Finding the biaxial strain in the (001) plane at which ZrHfO4 (I4_1/a) reaches a chosen minimum direct gap

This part asks at which biaxial strain in the (001) plane the minimum direct gap of ZrHfO4 (I4_1/a) comes to 4.267 eV, with a tolerance of 0.008 eV. To answer this, calculations were run with PBEsol in VASP 6.6.1. No settings other than -1, -0.5, 0, +0.5 and +1 % can be used in the calculations.

The search starts at 0 %, where the result is 4.243 eV.
The value is below the target. Since a single run does not show the direction, a second run at -1 % is needed, and it gives 4.286 eV.
Following a straight line through the last two points, the target should be reached at about -0.56 %. At -0.5 %, the closest setting available, the result is 4.265 eV.
With this value inside the tolerance, the search is finished.